# Setting the mean nearest-neighbour distance of Li4Ti2SiGeO10 (P-4m2) by means of biaxial strain in the (001) plane

The task is to find the biaxial strain in the (001) plane at which the mean nearest-neighbour distance of Li4Ti2SiGeO10 (P-4m2) reaches 1.774 Å, within 0.001 Å. Calculations with PET-MAD-S 1.6 in UPET answer this. Calculations are available only at 0, +1.2, +2.4 and +3.6 %.

The search starts at +2.4 %. The result is 1.777 Å.

A result that is too high calls for a change of setting. The change is chosen because stretching a crystal usually moves its atoms apart. +1.2 % is taken next. It yields 1.774 Å. This is within the tolerance. The search ends here.